## Search among crystals that contain lanthanum for a target band gap

The question was which of 12 crystals that contain lanthanum has a band gap of 1.1 eV, within 0.2 eV. We calculated the band gap for one candidate at a time with TASK in VASP 6.6.1. We did not relax the structures again. They had been relaxed earlier with r2SCAN. For each candidate, the mean atomic mass was known beforehand:

```
candidate	structure	mean atomic mass (u)
La2AlInO6	R-3	52
LaYSc3BiO9	Cm	48
LaSeO	Cmce	78
LaTa3O9	Pnma	64
La2ScAlO6	R-3	45
LaY2Sc3O9	Cm	40
LaSc3Bi2O9	Cm	56
LaSO	Cmce	62
LaN	P6_3/mmc	76
LaGaO3	R-3c	51
La2AlGaO6	R-3	47
LaAlO3	R-3c	43
```

Among crystals that contain lanthanum, a higher mean atomic mass had mostly gone with a smaller band gap in earlier results, and we chose candidates accordingly.

1. The search began with LaSc3Bi2O9. Its band gap was 3.4 eV.
2. The value was above the target. We moved to a higher mean atomic mass and took LaSeO (78 u), which gave 1.2 eV.

This was the crystal we were looking for, so the search ended after two runs.